Which of 9 crystals of space group P4mm has a density of 3.4 g/cm³, to within 0.2 g/cm³? I answer it with PBE in VASP, one candidate after another.

I start from the known mean atomic mass of the candidates, listed here.

| candidate | mean atomic mass (u) |
|---|---|
| Si4B5F | 18.5 |
| MgO | 20.2 |
| YTl4 | 181.3 |
| ZrInF3 | 52.6 |
| ZrTa3Be | 128.6 |
| SmGaC | 77.4 |
| Sb3S5 | 65.7 |
| MgBe2Te2O | 52.3 |
| Al2As5 | 61.2 |

The choice follows a trend from earlier results for crystals of space group P4mm: a higher mean atomic mass mostly comes with a higher density.

I start with ZrTa3Be, which gives 11.5 g/cm³. Too high, so I move to a lower mean atomic mass. Si4B5F has 18.5 u and comes out at 1.9 g/cm³. Going by a straight line through the last two results, the target lies near a mean atomic mass of 35.7 u. The closest remaining candidate is MgO, at 20.2 u, which gives 3.5 g/cm³. It falls within the tolerance, so this crystal is the one, found after three runs.